Finding a crystal with a target elastic constant C13 among crystals that contain lutetium

Which of 10 crystals that contain lutetium has an elastic constant C13 of 107 GPa, within 3 GPa? To answer this, we run PBEsol calculations in VASP 6.6.1, one candidate at a time. From earlier calculations, I already know the mean nearest-neighbour distance of every candidate:

\begin{tabular}{lrr}
\hline
candidate & structure & mean nearest-neighbour distance (Å) \\
\hline
LuScNi2Sb2 & R3m & 2.61 \\
LuYO3 & P3m1 & 2.23 \\
LuScO3 & P3m1 & 2.14 \\
LuTiN2 & P4/mmm & 2.22 \\
LuTeF & R-3m & 2.64 \\
LuAlIn2O6 & R3 & 2.00 \\
Lu2ScAlO6 & R3 & 2.00 \\
LuBSe3 & R-3c & 2.12 \\
Lu2GaInO6 & P-6m2 & 2.04 \\
LuBrO & P4/nmm & 2.46 \\
\hline
\end{tabular}

The choice follows a trend from earlier results. In crystals that contain lutetium, the elastic constant C13 is mostly lower when the mean nearest-neighbour distance is larger.

1. We begin the search with LuBrO. Its elastic constant C13 comes out as 8 GPa.
2. The value falls short of the target. We therefore try LuAlIn2O6, which has a smaller mean nearest-neighbour distance of 2.00 Å, and obtain 108 GPa.

The search stops here, after two runs, because this crystal meets the target closely enough.